Which of 16 crystals that contain zinc has a density of 11.00 g/cm³, within 0.30 g/cm³? The density is calculated with PET-OMat-S in UPET, one candidate at a time.

For each candidate, the mean atomic mass is available in advance, as shown below.

| candidate | structure | mean atomic mass (u) |
|---|---|---|
| ZnGeO3 | C2/c | 37 |
| Mg5ZnS6 | P31m | 32 |
| ZnNiAuPd | P4/nmm | 107 |
| Zn3Ni2Cu | P4/mmm | 63 |
| Ca2ZnTe3 | P6_322 | 88 |
| Zn3Cd3Te2Se2S2 | Pc | 84 |
| Zn2AuRe | P4/mmm | 128 |
| VZnNi | Imm2 | 58 |
| Mg3ZnSe4 | Pm-3m | 57 |
| MgZnSe2 | Pmc2_1 | 62 |
| Zn5Hg2TeS6 | R3m | 75 |
| Zn2Al8NiCu | P422 | 39 |
| TaZn2 | Cmmm | 104 |
| Zn6Te3SeS2 | P31m | 77 |
| Mg2ZnAs2 | P-4m2 | 53 |
| Zn6SeS5 | P3m1 | 53 |

In earlier results for crystals that contain zinc, the mean atomic mass and the density mostly rise together: a higher mean atomic mass is accompanied by a higher density. The choice of candidates follows this trend. For MgZnSe2, the first candidate, a density of 4.06 g/cm³ is calculated. The value falls short of the target. Next, Zn2AuRe is chosen for its higher mean atomic mass (128 u), and 13.96 g/cm³ is obtained. A straight line through the last two results puts the target at a mean atomic mass of about 108 u. Of the candidates left, ZnNiAuPd comes nearest, at 107 u. It gives 12.31 g/cm³. By a straight line through the last two points, the target lies near a mean atomic mass of 90 u. Ca2ZnTe3, with 88 u, comes closest and gives 4.79 g/cm³. A straight line through the last two results puts the target at a mean atomic mass of about 104 u. Of the remaining candidates, TaZn2 comes nearest (104 u) and gives 11.03 g/cm³. This crystal is accordingly taken as the one that was looked for, and no further crystals are examined.